To find the biaxial strain in the (001) plane that brings the band gap of K2NiO2 (I4/mmm) to 1.566 eV, within a tolerance of 0.010 eV, a sequence of TASK calculations was run with GPAW. The geometries entering these calculations stem from an earlier relaxation with PBEsol. In practice this question can only be addressed at -3.6, -2.4, -1.2 and 0 %, since these are the only settings at which runs are possible.

The search begins at 0 %, where the result is 1.645 eV. A value that is too high at the very end of the range leaves only the settings on one side to be tried, and the search accordingly moved to -2.4 %, where the result was 1.496 eV. Linear estimation from the two most recent results places the target near -1.3 %. The closest setting on offer is -1.2 %, where the result is 1.573 eV. Since this meets the target of 1.566 eV within the tolerance, the search ended here, having required three runs in all.

The following table gathers all of the runs just described, kept in their original sequence.

| strain (%) | band gap (eV) |
|---|---|
| 0 | 1.645 |
| -2.4 | 1.496 |
| -1.2 | 1.573 |